## A screen of crystals of space group Cmcm for a target mean nearest-neighbour distance

This entry searches 12 crystals of space group Cmcm for a mean nearest-neighbour distance of 2.0892 Å. A deviation of 0.0400 Å is accepted. Each candidate is calculated in turn with MACE-MPA-0 in MACE 0.3.16.

Already known for all candidates is the mean atomic mass. It appears in the table.

```
candidate  mean atomic mass (u)
RbNaSe                       62
MgCrO4                       23
Li4TiO4                      16
Hf2ZnO5                      63
GdNi                        108
RbInSe                       93
ZrAl                         59
SrCaZnN2                     44
ZrSn2                       110
WO3                          58
YRe2GeC                     109
VCdO3                        42
```

Earlier results for crystals of space group Cmcm show a trend. Those with a higher mean atomic mass mostly have a larger mean nearest-neighbour distance. This guides the choice of candidate. The first candidate is RbInSe. Its mean nearest-neighbour distance comes out as 3.3139 Å. This is above the target. The next candidate should have a lower mean atomic mass. The choice is Li4TiO4 (16 u), which gives 1.9069 Å. If the last two results are joined by a straight line, the target corresponds to a mean atomic mass of roughly 26 u. Among those not yet calculated, MgCrO4 (23 u) is nearest, and the result is 1.7305 Å. The step to MgCrO4 went the wrong way. The rule of thumb does not always hold. The mean atomic mass is one factor among others. A result that is too low calls for a higher mean atomic mass. The candidate SrCaZnN2 has 44 u. It yields 2.0959 Å. With this result the search is complete after four runs. This crystal is the answer.